The question is at which strain along [1-100] under uniaxial stress the volume per atom of AlN (wurtzite) reaches 10.51 Å³, within 0.01 Å³. I answered it with MEAM calculations in LAMMPS. I can only run it at -3, -1.5, 0, +1.5 and +3 %.

The first run, at 0 %, gives 10.44 Å³. The current value is too low. The relevant fact here is that stretching a crystal usually gives it more volume. Following it, the next setting is +1.5 %. That run gives 10.48 Å³. A linear estimate through the last two runs points to about +2.6 %. +3 % is the nearest setting available, and it gives 10.51 Å³. This one is within the tolerance. The search is finished.